## Selection from crystals that contain carbon by density

The search covers 14 crystals that contain carbon, with a target density of 2.5 g/cm³ and a tolerance of 0.2 g/cm³. Calculations are made with PBE in VASP 6.6.1, one candidate at a time. The candidates are listed with their known mean atomic mass.

```
candidate,mean atomic mass (u)
PC (P-3m1),21.5
Nb3C5 (Cmcm),42.3
Nb3C5 (P4/mmm),42.3
Si3C2 (I4/mmm),21.7
Al3C4 (P4/mmm),18.4
NbC (rock salt),52.5
YGaC2N2 (P-1),35.1
SiC (P3m1),20.0
Si4C3 (P3m1),21.2
KBe5C2 (P6/mmm),13.5
Be3C (Fm-3m),9.8
GeB2C3 (P6/mmm),21.7
Sb2C3 (P-3m1),55.9
SiC (wurtzite),20.0
```

Earlier results for crystals that contain carbon show that those with a higher mean atomic mass mostly have a higher density. This is used to guide the choice of candidates.

1. The search starts with Si3C2, for which 3.2 g/cm³ is obtained.
2. Too high. A lower mean atomic mass is chosen next, that of KBe5C2 (13.5 u), which yields 1.7 g/cm³.
3. The linear estimate based on the last two results is a mean atomic mass of 17.9 u. Al3C4, with 18.4 u, is the closest candidate left, and 2.6 g/cm³ is obtained.

This matches 2.5 g/cm³ within the tolerance, so the search is concluded with this crystal.